## Which biaxial strain in the (0001) plane gives the wanted volume per atom for NaBiS2 (R-3m)

At which biaxial strain in the (0001) plane does the volume per atom of NaBiS2 (R-3m) equal 24.215 Å³, within 0.020 Å³? Calculations with PBE in CP2K settle it. Only -1.5, -1, -0.5 and 0 % can be used. Other settings are not available for runs.

First run: at 0 %, the value is 24.526 Å³. So far the result is too high. Since stretching a crystal usually gives it more volume, the search moves to −0.5 %. That run gives 24.377 Å³.

A straight line through the last two runs reaches the target at about −1.04 %. The nearest available setting is −1 %. It gives 24.228 Å³. The result meets the target of 24.215 Å³ within the tolerance. The search stops after three runs.